The aim here is to find the pressure at which the mean nearest-neighbour distance of Ba2NbBiO6 (P4/mmm) reaches 2.2492 Å, to within 0.0010 Å. This was done with calculations using WC in SIESTA 5.4.2. Because the available runs cover just 0, 1.5, 3, 4.5 and 6 GPa, the question can only be answered to the resolution of these settings.

Starting at 0 GPa gives a value of 2.2518 Å. It is known that pressure usually brings the atoms closer together. As the result up to this point was too high, this pointed towards 3 GPa, which gave 2.2389 Å. Since the target falls between the values at 0 GPa and 3 GPa, I tried 1.5 GPa, which lies between them, and it gives 2.2453 Å. No setting gave a result within the tolerance. The target of 2.2492 Å lies between the results for 0 GPa and 1.5 GPa, which are neighbouring settings, but neither is close enough. The nearer of the two is 0 GPa, with 2.2518 Å, and a straight line between the two results reaches the target at about 0.6 GPa.